Among 11 crystals that contain oxygen, one is sought whose band gap is 3.53 eV, within 0.10 eV. Each candidate is calculated in turn, using WC in FLEUR MaX-R8.1. Before these calculations, the structures were relaxed with r2SCAN. The table lists each candidate with its mean atomic mass, which is already known.

| candidate | structure | mean atomic mass (u) |
|---|---|---|
| Ba3MgNb2O9 | P-3m1 | 51.07 |
| YAl3O6 | R3 | 26.58 |
| HfTiO4 | R-3m | 48.39 |
| CaO | rock salt | 28.04 |
| InCuSn2O6 | R3 | 51.18 |
| SrCaTi2O6 | R3 | 31.94 |
| SrNb2PbO6 | P4/mmm | 57.66 |
| HfGeO4 | P4/mmm | 52.52 |
| IrRu3O8 | Cmmm | 51.95 |
| Sr2ZrNbO6 | P4/mmm | 45.54 |
| Sr2TaAlO6 | P4/mmm | 47.92 |

For crystals that contain oxygen, a higher mean atomic mass mostly goes with a smaller band gap. The search uses this as a guide.

1. The search starts with Ba3MgNb2O9. It gives 2.84 eV.
2. Since this is too low, Sr2TaAlO6 is chosen next. Its mean atomic mass, 47.92 u, is lower. It gives 1.07 eV.
3. Against the rule of thumb, Sr2TaAlO6 moved the result away from the target. So the mean atomic mass is only a rough guide. The search goes on. Since the value lies below the target, we turn to a crystal with a lower mean atomic mass, namely SrCaTi2O6 with 31.94 u, and obtain 3.63 eV.

This crystal is the one sought. The search took three runs.